For Cd2SeS (P4/mmm), I need the pressure that brings the mean nearest-neighbour distance to 2.667 Å, within 0.003 Å. The runs use LDA in Quantum ESPRESSO 7.5. The available settings are 0, 2, 4, 6 and 8 GPa, and nothing in between.

I start at 0 GPa. It gives 2.732 Å. Current result: too high. Because pressure usually brings the atoms closer together, the next setting is 2 GPa. It gives 2.712 Å. The last two points, joined by a straight line, put the target near 6.5 GPa. Closest available: 6 GPa. It gives 2.677 Å. From a straight line through the last two runs: about 7.1 GPa. Next run at 8 GPa, the closest I can use. Result: 2.662 Å. There is no setting to report. The target sits between the results for the adjacent settings 6 GPa and 8 GPa, and neither is close enough. Of the two, 8 GPa is closer (2.662 Å). On a straight line between them, 2.667 Å corresponds to about 7.3 GPa.